The task is to identify, among 12 crystals that contain arsenic, a crystal whose minimum direct gap equals 1.08 eV within 0.10 eV. Calculations are performed with optB88-vdW in VASP for one candidate at a time. All calculations start from crystal structures that had been relaxed beforehand with PBE.

The table below gives the known mean atomic mass of all candidates.

| candidate | structure | mean atomic mass (u) |
|---|---|---|
| Al3AsP2 | I-4m2 | 36.30 |
| NbAsO5 | Cc | 35.40 |
| TaAsO4 | Cmmm | 53.31 |
| Al5AsP4 | Imm2 | 33.37 |
| Ga3AsP2 | I-4m2 | 57.67 |
| Sc2AsPO8 | I-4m2 | 26.98 |
| Ga5AsP4 | Imm2 | 54.74 |
| Al7Sb3As4 | R3m | 60.99 |
| Al3GaInAs5 | R3m | 64.01 |
| Ta2NbAsO10 | Amm2 | 49.27 |
| TaPb2AsO6 | Fm-3m | 76.63 |
| Al2Ga3InAs6 | C2 | 68.96 |

For crystals that contain arsenic, earlier results indicate that a higher mean atomic mass mostly comes with a smaller minimum direct gap, so the next candidate is picked accordingly.

1. The search starts with Sc2AsPO8, whose minimum direct gap is calculated to be 3.82 eV.
2. The result is above the target, so we continue with Al3GaInAs5, a candidate with a higher mean atomic mass (64.01 u), and obtain 0.23 eV.
3. By a straight line through the last two results, the target lies near a mean atomic mass of 55.24 u. Ga5AsP4 comes closest among the rest (54.74 u) and gives 1.09 eV.

The crystal therefore matches the target within the tolerance and is the one the search was looking for.